Setting pressure to reach a chosen minimum direct gap in AlGa3B2N6 (Cm)

This brief records a search for the pressure that brings the minimum direct gap of AlGa3B2N6 (Cm) to 3.005 eV, to within 0.008 eV, using PBEsol as implemented in CP2K. The runs were restricted to 0, 4, 8 and 12 GPa, and no other settings can be evaluated.

At 0 GPa, the initial calculation yields 2.841 eV.

An extreme setting was used for the first run, and the resulting value fell short of the target. The remaining settings all lie on one side of it. Of these, 8 GPa came next and gave 2.962 eV.

On a linear estimate from the last two runs, about 10.8 GPa is required. The run at 12 GPa, closest to this, gives 3.004 eV.

With this result inside the tolerance, the search stops.